A defect formation energy of 6.80 eV, to within 0.09 eV, is wanted from among 8 germanium vacancies in crystals that contain nitrogen. The defect formation energy is worked out in the unnamed plane-wave code with r2SCAN, one crystal at a time.

From earlier calculations, the candidates have the following values of outward shift of the neighbours.

```
candidate	crystal structure	defect	mean outward shift of neighbours (Å)
Si2Ge3SnN8	Pm	Ge vacancy (site 3 of 3), cell of 27 atoms	0.049
SiGe4SnN8	I-4	Ge vacancy, cell of 27 atoms	0.072
Hf3Ge3N8	Imm2	Ge vacancy (5-fold site), cell of 27 atoms	0.559
Ge2SnN4	P2_1/m	Ge vacancy (site 1 of 2), cell of 27 atoms	0.072
LiGe2N3	Cmc2_1	Ge vacancy, cell of 35 atoms	0.133
Ge2SiN4	Pm	Ge vacancy (site 1 of 4), cell of 41 atoms	0.020
SiGe3Sn2N8	R3m	Ge vacancy, cell of 27 atoms	0.168
Si2GeN4	Imma	Ge vacancy, cell of 55 atoms	0.068
```

For germanium vacancies in crystals that contain nitrogen, earlier results link a larger outward shift of the neighbours with a lower defect formation energy in most cases. That trend steers the choice of candidate.

First candidate: the Ge vacancy in Hf3Ge3N8. It gives 3.45 eV.

That is too low, so next comes a crystal with a smaller outward shift of the neighbours: the Ge vacancy in SiGe3Sn2N8, at 0.168 Å. It gives 6.77 eV.

That settles it: the Ge vacancy in SiGe3Sn2N8, with 6.77 eV, meets the target.